Among 10 films that contain barium, an ionisation energy of 8.565 eV, within 0.100 eV, is sought. Each candidate is calculated in turn with PBE0@PBE in GPAW. The structures used here were relaxed with PBE in advance.

For each candidate, the band gap from earlier calculations is:

| candidate | crystal structure | film | band gap (eV) |
|---|---|---|---|
| BaLaGaO4(100) | I4mm | 6.0 Å | 3.2 |
| BaCl2(111) | fluorite | 12.8 Å | 7.3 |
| BaSeS(010) | Cc | 9.9 Å | 2.9 |
| BaMg2P2(11-20) | P-3m1 | 6.6 Å | 2.2 |
| BaHgO2(11-20) | R-3m | 4.2 Å | 4.9 |
| BaBrCl(100) | P4/nmm | 12.3 Å | 6.7 |
| BaGa2As2(010) | P2_1/c | 20.2 Å | 1.8 |
| BaSb2O6(11-20) | P-31m | 10.8 Å | 4.6 |
| BaSrS2(001) | – | 12 Å, Ba at the surface | 3.9 |
| Ba4In2Te2S5(100) | P4/mbm | 8.5 Å | 3.7 |

Within films that contain barium, earlier results show band gap and ionisation energy mostly rising together, a larger band gap with a higher ionisation energy. This guides the search.

For BaSrS2(001), the first candidate, the ionisation energy is 4.866 eV. The value lies below the target, so BaBrCl(100) is chosen for its larger band gap, 6.7 eV. It yields 8.558 eV. This is within the tolerance, and the search stops at this crystal after two runs.